The target is a volume per atom of 32.48 Å³, within 0.40 Å³, among 10 crystals that contain tellurium. We evaluate the candidates singly with PBE+D3(BJ) in GPAW. We start from the mean atomic mass, which the table gives for each candidate.

```
candidate           mean atomic mass (u)
ZnCd3Te4 (P-43m)                  114.13
TiTeS (P3m1)                       69.18
InPTe2S2 (C2)                      77.52
V2TeSeS2 (P3m1)                    62.10
Sb4Te3S3 (C2/m)                    96.60
Ti2VTe3Se3 (P3m1)                  85.15
TiPt3Te4Se4 (P3m1)                121.62
Hg2TeSe (P3m1)                    151.94
MoTeSe (P-6m2)                    100.84
SiSnTe (P4/nmm)                    91.46
```

The search draws on earlier results for crystals that contain tellurium, in which the volume per atom is mostly larger where the mean atomic mass is higher.

SiSnTe comes first and gives 23.81 Å³.

Since the value lies below the target, we choose a higher mean atomic mass and calculate Hg2TeSe (151.94 u), which gives 32.27 Å³.

This crystal meets 32.48 Å³, and the search concludes.